### Finding the biaxial strain in its plane that gives CdI2 (single layer) the wanted ionisation energy

Here the target is an ionisation energy of 6.48 eV for CdI2 (single layer), within 0.02 eV, and the quantity we vary is the biaxial strain in its plane. Calculations are done with PBEsol in VASP 6.6.1. Keep in mind that calculations are available only at -3, -1.5, 0, +1.5 and +3 %, so the answer has to be one of these settings.

The first run, at 0 %, gives 6.29 eV.

This is too low, and one run does not tell us which way to go. A second run at −3 % gives 6.01 eV.

Drawing a straight line through the last two results, we expect the target at about +2.0 %. The nearest setting we can use is +1.5 %, and it gives 6.39 eV.

From the last two runs, a linear estimate gives roughly +2.6 %. The closest available choice is +3 %, where we find 6.49 eV.

That is within the tolerance, which ends the search after four runs.